Target: a band gap of 0.550 eV for Bi2Sb2Te5Se (single layer), within 0.020 eV. The strain along a shortest lattice vector under uniaxial stress is varied in PBEsol runs with GPAW. Calculations can be done at 0, +0.75, +1.5 and +3 % and at no other settings.

The search starts at 0 %, which gives 0.663 eV. Because the first run already sits at the end of the available range and its result is too high, the search continues on the one remaining side with +1.5 %, which yields 0.595 eV. A straight line through the two latest runs hits the target at about +2.49 %. At +3 %, the nearest available setting, the result is 0.515 eV. No setting meets the target 0.550 eV. The neighbouring settings +1.5 % and +3 % bracket it without either result falling within tolerance, and +3 % comes closest with 0.515 eV. Linear interpolation between them puts the target near +2.34 %.